Among 10 crystals of four elements, we look for one with an effective hole mass of 1.396 mₑ within 0.040 mₑ, calculating the effective hole mass with TASK in GPAW 26.7.0 for one candidate at a time. We use crystal structures that were relaxed beforehand with r2SCAN.

Earlier calculations give the band gap of each candidate, as the following table lists.

| candidate | structure | band gap (eV) |
|---|---|---|
| CsYHgSe3 | Cmcm | 2.564 |
| SiGe2SnO8 | P-1 | 3.484 |
| HfTiPt2S8 | C2/m | 0.701 |
| Mg2InAgS4 | I-42m | 3.193 |
| Si2GeSnO8 | P-1 | 4.281 |
| Sc2GeTe2Se2 | I-4m2 | 0.930 |
| BeCdSeS | Pmm2 | 2.970 |
| TiSnPb2O6 | P4/mmm | 2.628 |
| YSc2InN4 | P4mm | 1.252 |
| NbAlSi2O8 | I-4m2 | 4.050 |

For crystals of four elements, earlier results link a larger band gap to a mostly larger effective hole mass, and the search relies on this link.

1. For the first candidate, CsYHgSe3, the calculation yields 0.608 mₑ.
2. This is too low, so we turn to a crystal with a larger band gap: Si2GeSnO8, with 4.281 eV, which gives 1.392 mₑ.

The value lies within the tolerance, so this is the crystal in question and no further candidates need checking.